## Formation energy among crystals that contain lead

The task is to find a crystal with a formation energy of -0.578 eV/atom, within 0.100 eV/atom, among 15 crystals that contain lead. The formation energy of each candidate is computed separately with r2SCAN in VASP. From earlier calculations, the candidates have the following mean nearest-neighbour distance:

```
candidate           structure  mean nearest-neighbour distance (Å)
VPbS2                P6_3/mmc                                2.504
SnPbTeS                  Pmm2                                2.924
Cs2Pb2BrCl5            I4/mmm                                3.083
In2Pb            antifluorite                                3.173
PtPb2                    P31m                                2.818
HfPbO3       cubic perovskite                                2.225
SiSn2Pb                   R3m                                2.687
TaAlPb2O6               Fm-3m                                2.105
MgCdPb2O4                  Pm                                2.083
NaLaPb2O6               I-42m                                2.234
SiGePb2                  C2/m                                2.553
NbSnPb2O6              P4/mmm                                2.193
CdPbSeS                  Pmm2                                2.670
ZnPbSe2                I4/mcm                                2.688
Sr2PbO3                  Immm                                2.321
```

The choice is guided by a trend seen in earlier results for crystals that contain lead: a larger mean nearest-neighbour distance mostly comes with a higher formation energy.

Start with SnPbTeS. The result is -0.398 eV/atom. This result is too high. A crystal with a smaller mean nearest-neighbour distance is tried next. That is PtPb2, with a mean nearest-neighbour distance of 2.818 Å. It gives -0.219 eV/atom. The rule of thumb fails for PtPb2: its result is further from the target. The mean nearest-neighbour distance does not account for everything, so the search goes on. As the value was too high, I moved to ZnPbSe2, whose mean nearest-neighbour distance of 2.688 Å is smaller. It gave -0.600 eV/atom. The search therefore ends with this crystal.